Which of 9 crystals that contain aluminium has a minimum direct gap of 1.98 eV, within 0.10 eV? The minimum direct gap is calculated with PBE+D3(BJ) in Quantum ESPRESSO for one candidate at a time. Structures: relaxed with PBEsol prior to these calculations.

The table lists the mean atomic mass of each candidate, known beforehand.

```
candidate          mean atomic mass (u)
Al2S3 (Cc)                         30.0
Al2Te3 (Cc)                        87.4
Al3In2As5 (R3m)                    68.5
AlGa2In3N6 (P3m1)                  49.6
Al2Se3 (Cc)                        58.2
AlIn3N4 (R3m)                      53.4
LaAlO3 (R-3c)                      42.8
Al2AsP (R3m)                       40.0
AlBiO4 (I-4)                       50.0
```

For crystals that contain aluminium, earlier results indicate that minimum direct gaps mostly fall as mean atomic masses rise. Candidates are chosen accordingly.

Al2S3 is calculated first: 2.95 eV. A candidate with a higher mean atomic mass should bring the value down. The next one is LaAlO3, whose mean atomic mass is 42.8 u, and it gives 4.10 eV. Against the rule of thumb, LaAlO3 lies further from the target. So mean atomic mass does not decide alone. The search goes on. A candidate with a higher mean atomic mass should bring the value down. The next one is Al3In2As5, whose mean atomic mass is 68.5 u, and it gives 0.72 eV. By a linear estimate from the last two results, the target lies at about 58.9 u in mean atomic mass. Next is Al2Se3 (58.2 u): 1.92 eV. This crystal matches the target of 1.98 eV. The search ends after four runs.